I ask which of 9 crystals that contain hafnium has a bulk modulus of 129 GPa, within 5 GPa, and calculate the bulk modulus for one candidate at a time with PET-OMat-S in UPET.

From earlier calculations, the candidates have the volumes per atom shown here.

```
candidate   structure  volume per atom (Å³)
HfSe        NiAs type                  19.3
ZrHf2WC4         C2/m                  12.0
HfO2           P2_1/c                  11.7
HfV3Si4            Pm                  14.2
HfTaNb2N4        P2/m                  11.2
HfFe4Mo        P6_3mc                  13.0
Hf2TaC3          Immm                  12.0
Hf4Ti3C3N4       I4mm                  11.3
HfTa2WSi4          Pm                  15.5
```

For crystals that contain hafnium, earlier results show that a lower bulk modulus mostly comes with a larger volume per atom. This guides my choice among the candidates.

1. The first candidate is HfV3Si4, and its bulk modulus comes out as 165 GPa.
2. Too high. I therefore pick HfTa2WSi4, whose volume per atom is larger at 15.5 Å³, and obtain 195 GPa.
3. Contrary to the rule of thumb, HfTa2WSi4 lands further from the target. The volume per atom evidently does not decide everything, and the search goes on. To bring the value down I take HfSe, whose volume per atom of 19.3 Å³ is larger. It yields 132 GPa.

With this result the crystal matches the target, and I stop.